Using UPET with PET-OMat-S, the workflow calculates the substitution energy of 9 zinc-doped crystals that contain silicon one by one until it finds a value of 0.868 eV, within 0.090 eV. The following table gives the change in volume per atom of the candidates, taken from calculations made earlier.

```
candidate   crystal structure                      defect  change in volume (%)
Y2AlSi2                  Immm  Zn-doped, cell of 35 atoms                 0.463
Co2PdPtSi2              P-4m2  Zn-doped, cell of 24 atoms                -0.131
TiPt3Si4                   Pm  Zn-doped, cell of 32 atoms                 0.348
CoNi2RuSi8               P2/m  Zn-doped, cell of 24 atoms                 2.526
CoNi2Si6                P-3m1  Zn-doped, cell of 36 atoms                 2.174
Ni3Si              Cu3Au type  Zn-doped, cell of 32 atoms                 0.660
CoNi3Si8                 C2/m  Zn-doped, cell of 36 atoms                 2.312
VCoSi            half-Heusler  Zn-doped, cell of 24 atoms                 0.779
NbPt2Si3               Pmc2_1  Zn-doped, cell of 24 atoms                 0.483
```

For zinc-doped crystals that contain silicon, a larger change in volume per atom has mostly been found together with a higher substitution energy in earlier results. The search uses this to decide which candidate to calculate next.

Beginning with Zn-doped TiPt3Si4, the workflow obtains a substitution energy of 0.375 eV. This is too low, so the next candidate should have a larger change in volume per atom. The choice is Zn-doped VCoSi, whose change in volume per atom is 0.779 %, and it gives 2.358 eV. Drawing a straight line through the two most recent results places the target near a change in volume per atom of 0.455 %. The nearest remaining crystal is Zn-doped Y2AlSi2, at 0.463 %, which yields 0.795 eV. This crystal satisfies the target within the tolerance, which ends the search after three runs.